## A search over share of Se replaced by S for a target Debye temperature in Ga2AgAsSe2 (I-4m2)

The question is at which share of Se replaced by S the Debye temperature of Ga2AgAsSe2 (I-4m2) reaches 262 K, within 3 K. We answer it with PBEsol calculations in VASP. Each run must use one of the settings 0, 25, 50, 75 and 100 %. Other settings are not available.

The first run, at 50 %, gives 256 K. The result lies below the target. Since one run gives no direction, we probe at 0 % and get 239 K. A straight line through the last two runs reaches the target at about 68 %. The nearest available setting is 75 %, which gives 269 K. Since 50 % and 75 % are adjacent settings and their results lie on opposite sides of the target of 262 K, the search cannot go further. Neither is close enough. Of the two, 50 % comes nearer, giving 256 K. Drawing a straight line between the two results, the target would lie at about 62 %.